# Searching among crystals that contain gallium for a target volume per atom

The aim is to find which of 14 crystals that contain gallium has a volume per atom of 12.443 Å³, within 0.500 Å³. The volume per atom is calculated for one candidate at a time with PBEsol+D3 in GPAW 26.7.0.

Each candidate's mean atomic mass is known in advance and is given in the following table.

```
candidate,structure,mean atomic mass (u)
Ga3As2P,I-4m2,65.00
Al2GaP3,P3m1,36.10
GaAs,rock salt,72.32
GaB5P6,P31m,25.80
Al2GaPN2,P2_1,30.45
Al3GaH12,R-3m,10.17
Ga3BN4,P-43m,34.50
GaTe,P6_3/mmc,98.66
GaB2PN2,I-4m2,25.06
Ga4AsN3,P-43m,49.48
GaAlP2,P-4m2,39.66
GaP,rock salt,50.35
Ga2CdS4,spinel,54.30
AlGa2As3,I-4m2,65.20
```

The choice was guided by earlier results for crystals that contain gallium, among which those with a higher mean atomic mass mostly also have a larger volume per atom.

1. Ga4AsN3 is calculated first, with a result of 14.032 Å³.
2. Too high, so a crystal with a lower mean atomic mass is tried: GaAlP2, at 39.66 u, which gives 20.282 Å³.
3. The result of GaAlP2 goes against the rule of thumb and lies further from the target, so the mean atomic mass does not explain everything. The search continues. Since the value is too high, the next candidate is Al3GaH12, with a lower mean atomic mass of 10.17 u. Its result is 11.539 Å³.
4. Too low, so a crystal with a higher mean atomic mass is tried: GaB2PN2, at 25.06 u, which gives 9.592 Å³.
5. GaB2PN2 moves the result away from the target instead of closer, so other factors besides the mean atomic mass matter. The search goes on. Since the value is too low, the next candidate is Al2GaP3, with a higher mean atomic mass of 36.10 u. Its result is 20.271 Å³.
6. A straight line through the last two results suggests a mean atomic mass near 28.01 u. Of those remaining, GaB5P6 (25.80 u) is closest, and it gives 12.697 Å³.

This crystal is therefore the one the search was looking for.